# ScP (rock salt): finding the pressure that gives a chosen lattice parameter a

The task is to find the pressure that gives ScP (rock salt) a lattice parameter a of 5.104 Å, to within 0.010 Å. The lattice parameter a is calculated with MACE-MPA-0 in MACE 0.3.16. Runs are possible at 0, 4, 8 and 16 GPa and at no other setting.

Starting at 0 GPa, we obtain 5.313 Å. The value so far is too high. It is known that pressure usually shortens the lattice parameters. The next setting is therefore 4 GPa, on the side this points to. It gives 5.247 Å. A straight line through the last two runs reaches the target at about 12.7 GPa. The nearest available setting is 16 GPa, and it gives 5.099 Å. This value is close enough to the target of 5.104 Å. No further run is needed.